We want the Fermi velocity of WMo2 (CdI2 type) at 6.976 ×10⁵ m/s, within 0.030 ×10⁵ m/s, and need the biaxial strain in the (0001) plane that gets us there. Method: LDA, program: FLEUR MaX-R8.1. Structures come from an earlier relaxation with r2SCAN. The available settings are limited to 0, +1.2, +2.4 and +3.6 %, and the answer must be sought among these.

Run 1 at 0 % gives 7.413 ×10⁵ m/s. Since the first run already used an extreme setting and its value was too high, the search can only move one way. +1.2 % is next and gives 7.197 ×10⁵ m/s.

From a straight line through the two latest results, the target should be near +2.4 %. At +2.4 %, the closest option, the result is 6.981 ×10⁵ m/s. That is within the tolerance, so the search stops here after three runs.